Sb2Te3 (R-3m): reaching a target density by varying the share of Te replaced by Se

The task is to find the share of Te replaced by Se at which Sb2Te3 (R-3m) has a density of 6.201 g/cm³. A deviation of 0.020 g/cm³ is allowed. Each run uses r2SCAN+D3(BJ) in VASP. Only a fixed set of settings is available. These are 0, 33.3, 66.7, 83.3 and 100 %.

At 100 %, the first run gives 5.900 g/cm³. The first run sits at one end of the available settings. Its value is too low. Settings on one side remain to be tried. Next comes 83.3 %, with a result of 5.974 g/cm³.

The last two runs give a linear estimate of about 32 %. The nearest available setting is 33.3 %. There we get 6.189 g/cm³. This value is close enough to the target. No further runs are needed.

Every run from this section appears in the following table. The rows follow the order of the runs.

```
share replaced (%)  density (g/cm³)
100                           5.900
83.3                          5.974
33.3                          6.189
```